Question: at which share of Ta replaced by V does the mean nearest-neighbour distance of Ta2O5 (C2/c) reach 1.794 Å, within 0.010 Å? Calculations with r2SCAN in the unnamed plane-wave code are used to answer it. Only the following settings can be checked: 0, 25, 50, 75 and 100 %.

First, at 25 %: 1.834 Å. That is too high, and one run does not show which way to go. A second run at 0 % gives 1.890 Å. Drawing a straight line through the last two results puts the target near 43 %. At 50 %, the nearest setting available, the result is 1.791 Å. Since this is within tolerance, the search ends after three runs.

All runs described above are listed below in the order they were made.

```
share replaced (%),mean nearest-neighbour distance (Å)
25,1.834
0,1.890
50,1.791
```